### Step by step: reaching a chosen density in GaAlN2 (Cm) by changing the biaxial strain in the (010) plane

Here we search for the biaxial strain in the (010) plane that gives GaAlN2 (Cm) a density of 4.52 g/cm³, with a tolerance of 0.01 g/cm³, by running PBE calculations in VASP 6.6.1. Runs are available at -2, -1, 0, +1 and +2 % and at no other settings.

We start at 0 % and get 4.63 g/cm³. Our current value is too high. Because stretching a crystal usually lowers its density, the next run uses +2 %, and the result is 4.49 g/cm³. The runs at 0 % and +2 % fall on either side of the target. We therefore try +1 %, which lies between them, and get 4.56 g/cm³. None of the available settings gives a result within the tolerance. The target of 4.52 g/cm³ falls between the results for +1 % and +2 %, which are neighbours. The closest is +2 %, with 4.49 g/cm³. Linear interpolation between the two results suggests the target would be met at about +1.6 %.